### Searching crystals that contain zinc for a crystal with the band gap I need

The aim is to find, among 11 crystals that contain zinc, a crystal whose band gap is 0.504 eV to within 0.100 eV. Each candidate is calculated in turn with HSE03 using VASP. These calculations start from structures that had already been relaxed with PBE. The table below gives the mean atomic mass of each candidate, which is already available.

| candidate | mean atomic mass (u) |
|---|---|
| Zn2TeSe (R3m) | 84 |
| Zn4Te2SeS (P3m1) | 78 |
| MgHf2ZnO6 (R3) | 54 |
| Zn2As2O7 (C2/m) | 36 |
| ZnHgS2 (P3m1) | 83 |
| BaZnBiF (P4/nmm) | 108 |
| ZnTeO4 (Pnma) | 43 |
| Zn2TeS (P3m1) | 73 |
| Zn3TeS2 (I-4m2) | 65 |
| MgZnTe2 (R3m) | 86 |
| Zn2Hg2TeSe2S (R3m) | 106 |

The choice of candidates is guided by earlier results for crystals that contain zinc, in which a higher mean atomic mass has mostly gone together with a smaller band gap.

MgHf2ZnO6 was calculated first and gives a band gap of 5.778 eV.

That is too high, so the next candidate should have a mean atomic mass that is higher: BaZnBiF, with 108 u. It gives 0.000 eV.

The last two results, joined by a straight line, suggest a mean atomic mass of about 103 u. That makes Zn2Hg2TeSe2S the next choice, with 106 u, and it returns 0.434 eV.

This crystal fits the requirement, so no further candidates need to be checked.